Identifying crystals that contain antimony with a target volume per atom

Using SevenNet 0.13.0 at the SevenNet-0 level, we calculate the volume per atom of 15 crystals that contain antimony one at a time until a value of 24.238 Å³, within 0.700 Å³, is found.

For each candidate, the mean atomic mass is available in advance and is shown below.

| candidate | structure | mean atomic mass (u) |
|---|---|---|
| Al4GaB3Sb8 | Cm | 74.01 |
| NbFeSb | half-Heusler | 90.17 |
| CoAuSb4 | P2/m | 123.82 |
| ScGeSbSe4 | I-4m2 | 79.32 |
| Al4BSbAs4 | Imm2 | 54.02 |
| Ga2In3Sb2As3 | R3m | 95.22 |
| Sr2MgSb2 | Cmc2_1 | 88.61 |
| AlGa5Sb5N | Cm | 83.20 |
| B6Sb5As | P3m1 | 62.38 |
| AlSb | wurtzite | 74.37 |
| PbSb2O6 | P-31m | 60.75 |
| GaInSb2 | R3m | 107.02 |
| Al2GaBSb4 | P3m1 | 77.69 |
| LiIn3Ni6Sb3 | P-6m2 | 82.22 |
| CsRbSb2O6 | Fm-3m | 55.79 |

Previous results for crystals that contain antimony reveal a positive correlation: those with a higher mean atomic mass mostly exhibit a larger volume per atom. This informs the order of evaluation.

The search starts with Sr2MgSb2, yielding 34.661 Å³.

With the value too high, a lower mean atomic mass is sought, and CsRbSb2O6 (55.79 u) is selected. It returns 14.196 Å³.

A straight line through the last two results places the target at a mean atomic mass of about 71.89 u. Of the remaining candidates, Al4GaB3Sb8 (74.01 u) comes closest and gives 24.801 Å³.

This crystal thus satisfies the target, and the search ends after three runs in total.